### Which pressure gives the wanted volume per atom for Hf2TaVSi4 (Pmmm)

The volume per atom of Hf2TaVSi4 (Pmmm) should come to 14.7 Å³, within 0.1 Å³. The question is which pressure achieves this. Runs with r2SCAN in VASP are used to find out. The search is limited to 0, 3, 6 and 12 GPa. Runs cannot be made at any other setting.

The search starts at 0 GPa. The result is 15.7 Å³. So far the result is too high. Since pressure lowers the volume per atom, the search moves to 3 GPa. That run gives 15.4 Å³.

A straight line through the last two runs reaches the target at about 10.0 GPa. The nearest available setting is 12 GPa. It gives 14.7 Å³. The result meets the target of 14.7 Å³ within the tolerance. The search stops after three runs.